To find which of 8 crystals that contain zinc reaches a Fermi velocity of 14.04 ×10⁵ m/s within 0.40 ×10⁵ m/s, we ran PBE+D3(BJ) calculations in GPAW 26.7.0, one candidate at a time. Earlier calculations had given the mean nearest-neighbour distance for every candidate, as shown in the following table.

```
candidate          mean nearest-neighbour distance (Å)
Zn2AgAu (Heusler)                                2.712
ZnSe2 (CdI2 type)                                2.575
ZnCuS2 (P-4m2)                                   2.271
Zn2SeS (R-3m)                                    2.559
ZnSe (rock salt)                                 2.640
ZnAg (CsCl type)                                 2.705
ZnSiCS (R3m)                                     1.956
Zn2N (R-3m)                                      2.115
```

Earlier results for crystals that contain zinc showed that those with a larger mean nearest-neighbour distance mostly have a higher Fermi velocity. This guided the choice of candidates.

A first calculation for ZnCuS2 gave 3.39 ×10⁵ m/s.

This was too low, so a crystal with a larger mean nearest-neighbour distance came next: Zn2AgAu, whose mean nearest-neighbour distance is 2.712 Å. It gave 14.32 ×10⁵ m/s.

This crystal met 14.04 ×10⁵ m/s, which ended the search after two runs.